VASP calculations with r2SCAN guide the search. The target is a surface energy of 0.635 J/m² for MgS (wurtzite), within 0.002 J/m². We vary the thickness of a film with (10-10) faces. Our data set gives results at 3.5, 7, 10.5 and 13.9 Å only.

The search starts at 7 Å, with a result of 0.615 J/m².
The result lies too low. A single run cannot show the trend. We test 13.9 Å and get 0.639 J/m².
The target lies between the results at 7 Å and 13.9 Å. So we try 10.5 Å, between the two. It gives 0.635 J/m².
Target met: 10.5 Å yields 0.635 J/m². This takes three runs.